# Determination of the pressure at which ZrGeO4 (Cmmm) attains a target volume per atom

The aim was to find the pressure for which the volume per atom of ZrGeO4 (Cmmm) equals 11.054 Å³ to within 0.010 Å³. To this end, PBEsol calculations were run with Quantum ESPRESSO. Runs are available at 0, 1.5, 3, 4.5 and 6 GPa only.

A first calculation was made at 0 GPa, yielding 11.132 Å³. So far the result is too high. It is known that pressure lowers the volume per atom. Accordingly, 1.5 GPa is chosen as the next setting, and 11.056 Å³ is obtained. This lies within the tolerance, and the search is ended.